### Screening crystals of four elements by estimated Vickers hardness

Goal: among 12 crystals of four elements, find one with an estimated Vickers hardness of 11.87 GPa, within 0.40 GPa. Estimated Vickers hardness is calculated one candidate at a time with SevenNet-0 in SevenNet. Earlier calculations supply mean nearest-neighbour distance for all candidates, listed below.

| candidate | structure | mean nearest-neighbour distance (Å) |
|---|---|---|
| Al4SbAsP2 | P-42m | 2.4371 |
| Si3Ge8Sn6C3 | Pm | 2.3036 |
| Si3Ge2SnN8 | C2 | 1.7821 |
| GaInAsP | I2_12_12_1 | 2.4698 |
| Ga3InSb2P2 | Cm | 2.4897 |
| AlGa3In2N6 | P1 | 1.9774 |
| Al3Ga2P4N | Cm | 2.2051 |
| AlGa3In2As6 | P3m1 | 2.5240 |
| Ga3InSb2As2 | Pm | 2.5859 |
| Al6SbAs2P3 | C2 | 2.4232 |
| Al3InBP5 | Cm | 2.2486 |
| Ga3InAs2P2 | Fmm2 | 2.4389 |

Earlier results on crystals of four elements show a trend: where mean nearest-neighbour distance is larger, estimated Vickers hardness is mostly lower. Candidates are chosen with this in mind.

Run 1, Al3Ga2P4N: 5.30 GPa. Result too low. Next candidate Si3Ge2SnN8, mean nearest-neighbour distance 1.7821 Å, smaller than before. Result 13.88 GPa. From a linear estimate, the target lies at a mean nearest-neighbour distance of about 1.8812 Å. AlGa3In2N6 has 1.9774 Å and yields 11.76 GPa. Match found after three runs: this is the crystal that was sought.